We look for a mean nearest-neighbour distance of 1.87 Å, within 0.03 Å, among 12 crystals of space group P4/mmm. One crystal is calculated at a time. The method is r2SCAN, and the program is VASP 6.6.1. The table below gives the known mean atomic mass of every candidate.

```
candidate	mean atomic mass (u)
Ba6SiGeO2	96
CrW2O9	47
TiTaVAl5	52
Ba2ScNbO6	51
Ba3Nb2SnO9	57
NaHf2BiO6	68
RbCu4Te3	90
BaPd2Bi2	154
HfNbPC	79
HfCrN2	65
Al2CuRu	55
ZrNbMo2N4	54
```

Candidates are chosen with one trend in mind. In earlier results for crystals of space group P4/mmm, those with a higher mean atomic mass mostly show a larger mean nearest-neighbour distance.

For HfNbPC, the first candidate, the mean nearest-neighbour distance is 2.43 Å.

The value is too high. The next crystal, Ba2ScNbO6, has a lower mean atomic mass of 51 u. The result is 2.17 Å.

The last result is too high. A lower mean atomic mass should help, so CrW2O9 (47 u) is calculated. It gives 1.87 Å.

The result is within the tolerance of the target. This crystal is the answer, found after three runs.